**The effective electron mass of crystals that contain zirconium: a screening for a specified value**

Among 12 crystals that contain zirconium, a crystal with an effective electron mass of 0.40 mₑ, within 0.03 mₑ, is sought. Candidates are calculated one after another with PBEsol, using GPAW. Prior to these calculations, the structures had been relaxed with r2SCAN.

The table below lists the band gap of each candidate, as obtained in earlier calculations.

```
candidate,structure,band gap (eV)
ZrGeO4,P4/nbm,3.4
ZrSnPb2O6,Pmm2,2.6
PbZrO3,cubic perovskite,2.3
ZrTiSnPb3O9,Cm,2.5
ZrSnS4,I-4,1.3
Zr2SnPb3O9,Amm2,2.7
ZrHfSe4,P2_1/m,0.6
ZrGeO4,P2_1,3.2
ZrHfO4,P2_1,3.7
SrZrAl2O6,P4/mmm,1.7
BaZr2PbO6,Cmcm,2.9
ZrGe2SnO6,Fm-3m,1.6
```

In earlier results for crystals that contain zirconium, the effective electron masses and band gaps mostly rise together: a larger band gap goes with a larger effective electron mass. The search draws on this. The first candidate is ZrGeO4 (P2_1), with a calculated effective electron mass of 0.55 mₑ. To bring the result down, a candidate with a smaller band gap is needed. The next calculation is for Zr2SnPb3O9, with a band gap of 2.7 eV, and gives 0.38 mₑ. The result matches the target of 0.40 mₑ within the tolerance, so this crystal is the one sought, found after two runs.